This section describes a search among 15 crystals that contain tellurium for one whose density equals 5.785 g/cm³, within 0.090 g/cm³. Each candidate is calculated individually with r2SCAN in GPAW 26.7.0.

The known values of mean atomic mass for the candidates are given below.

| candidate | structure | mean atomic mass (u) |
|---|---|---|
| Ge2Sn6Te2Se5S | Pm | 96.2 |
| GeSnTe2 | Cm | 111.6 |
| PtTe | NiAs type | 161.3 |
| Li2Cu2TeSe | P4mm | 57.9 |
| KScTeS | Pmm2 | 60.9 |
| Li2HgSiTeSe3 | Cm | 75.9 |
| SnTe | R3m | 123.2 |
| ZnTe | P6_3mc | 96.5 |
| MgPbTeSe | R3m | 109.5 |
| Ga2TeS | P4/mmm | 74.8 |
| NaBiTe2 | P4/mmm | 121.8 |
| MgPb2TeSe2 | I4/mmm | 120.7 |
| Ge3PbTe4 | Pm-3m | 116.9 |
| GeSnSb2Te5 | Cm | 119.2 |
| ZnCdTe2 | P-4m2 | 108.2 |

Previous calculations on crystals that contain tellurium show a tendency for the density to be higher when the mean atomic mass is higher. This tendency informs the choice of the next candidate.

Starting with PtTe, the result obtained is 12.265 g/cm³. This is too high, so a crystal with a lower mean atomic mass is chosen next: Li2HgSiTeSe3, with a mean atomic mass of 75.9 u. It gives 4.910 g/cm³. A linear estimate from the two most recent results puts the target near a mean atomic mass of 86.1 u. The nearest remaining candidate is Ge2Sn6Te2Se5S (96.2 u), which yields 5.638 g/cm³. The straight line through the two latest results reaches the target at a mean atomic mass near 100.3 u. ZnTe, whose mean atomic mass of 96.5 u is the closest among those left, gives 5.671 g/cm³. This is too low, so a crystal with a higher mean atomic mass is chosen next: ZnCdTe2, with a mean atomic mass of 108.2 u. It gives 5.704 g/cm³. With this result the search is complete after five runs. The crystal matches 5.785 g/cm³ within the tolerance.